At which biaxial strain in the (10-10) plane does In2SbAs (R-3m) have a volume per atom of 26.65 Å³, within 0.03 Å³? This is determined with PBE calculations in VASP. Permitted settings for the runs are -1, 0, +1 and +2 %. Intermediate values are not available.

The search begins at 0 %, with a result of 26.40 Å³. The current value is too low, and stretching a crystal usually gives it more volume. The search therefore moves to +1 %. The result there is 26.65 Å³. With this result inside the tolerance, the search ends. It took two runs.